Determination of the share of N replaced by P at which BC2N (Pmm2) attains a specified mean nearest-neighbour distance

Calculations with PET-OMAD-S, carried out in UPET 0.3.1, were used to determine the share of N replaced by P at which the mean nearest-neighbour distance of BC2N (Pmm2) equals 1.606 Å within 0.010 Å. Results exist for the settings 0, 33.3, 66.7 and 100 % only. Intermediate settings were not computed.

At 100 %, the initial calculation yields 1.702 Å. The search began at the end of the range of settings. That result exceeded the target, which leaves settings in only one direction. Accordingly, 66.7 % followed, with a result of 1.636 Å. The last step moved in the right direction but not far enough. The next run, at 33.3 %, gives 1.585 Å. No setting meets the tolerance. The target of 1.606 Å lies between the results for the neighbouring settings 33.3 % and 66.7 %, but neither is close enough. The closer of the two is 33.3 %, with 1.585 Å. A straight line between the two results reaches the target at about 47 %.